# A search through crystals that contain iodine for a given bulk modulus

We search 11 crystals that contain iodine for a bulk modulus of 23 GPa, within 2 GPa. Each candidate needs its own calculation. These use PBEsol in VASP. For each candidate, the formation energy is already known from previous calculations. The table collects them.

<table>
<tr><th>candidate</th><th>structure</th><th>formation energy (eV/atom)</th></tr>
<tr><td>In2IBr</td><td>C2/m</td><td>-0.657</td></tr>
<tr><td>Na4IF3</td><td>Pm-3m</td><td>-2.045</td></tr>
<tr><td>Cs4I3Cl</td><td>Im-3m</td><td>-1.748</td></tr>
<tr><td>Cs2VPbI6</td><td>Fm-3m</td><td>-1.084</td></tr>
<tr><td>Na4HI3</td><td>Pm-3m</td><td>-1.003</td></tr>
<tr><td>LiI</td><td>wurtzite</td><td>-1.368</td></tr>
<tr><td>FeAsI</td><td>Pmn2_1</td><td>-0.128</td></tr>
<tr><td>Ag5I2Cl3</td><td>Immm</td><td>-0.362</td></tr>
<tr><td>Tl2IBr</td><td>P4/mmm</td><td>-0.798</td></tr>
<tr><td>Cs3NaI4</td><td>Pm-3m</td><td>-1.562</td></tr>
<tr><td>Na4I3Br</td><td>Pm-3m</td><td>-1.465</td></tr>
</table>

Earlier data on crystals that contain iodine help here. In these, the bulk modulus is mostly higher where the formation energy is higher. This tells us which candidate to try.

The first candidate is FeAsI. Its bulk modulus comes out as 97 GPa.

The result is above the target. The next candidate should have a lower formation energy. We take Cs4I3Cl, whose formation energy is -1.748 eV/atom. It gives 13 GPa.

Draw a straight line through the last two points. It meets the target at a formation energy of about -1.555 eV/atom. We take Cs3NaI4, with -1.562 eV/atom, which gives 11 GPa.

The value for Cs3NaI4 is further from the target than before. The formation energy alone does not decide the outcome. We keep searching. We are below the target. Next is Na4I3Br, with a higher formation energy of -1.465 eV/atom. Its result is 18 GPa.

This is too low. So we pick a crystal with a higher formation energy: Cs2VPbI6, with -1.084 eV/atom. It gives 22 GPa.

The value agrees with 23 GPa within the tolerance. So this crystal is the one we wanted.